## Finding the biaxial strain in the (001) plane that gives W3Mo3B2P2 (Amm2) a chosen volume per atom

Which biaxial strain in the (001) plane gives W3Mo3B2P2 (Amm2) a volume per atom of 13.05 Å³, within 0.03 Å³? To find out, we calculate the volume per atom with PET-MAD-S 1.6 in UPET at several settings. We can carry out runs at -2, -1, 0, +1 and +2 % and at no other settings.

Our first calculation is made at -1 %. It gives 12.62 Å³. So far the value is too low. Physics gives a clear hint here: stretching a crystal usually gives it more volume. Following that hint, we move to +1 % and obtain 12.90 Å³. The last two points, joined by a straight line, reach the target at about +2.1 %. At +2 %, the nearest setting, the result is 13.06 Å³. This meets the tolerance, and no further runs are needed.